**Worked example: finding the biaxial strain in the (001) plane at which Pd8Mo (I4/mmm) reaches a chosen volume per atom**

Let us find the biaxial strain in the (001) plane at which Pd8Mo (I4/mmm) reaches a volume per atom of 14.388 Å³, to within 0.020 Å³. We try settings one at a time, calculating each with the unnamed code at the PBEsol level. The available settings are limited to -1.5, -0.75, 0, +0.75 and +1.5 %.

At 0 %, the first calculation gives 14.530 Å³.
So far the result is too high. Here it helps that stretching a crystal usually gives it more volume. Following that, we move to -1.5 %, which gives 14.375 Å³.
This is within the tolerance, so the search ends here.
If we interpolate between the runs, the value 14.388 Å³ itself lies at about -1.374 %.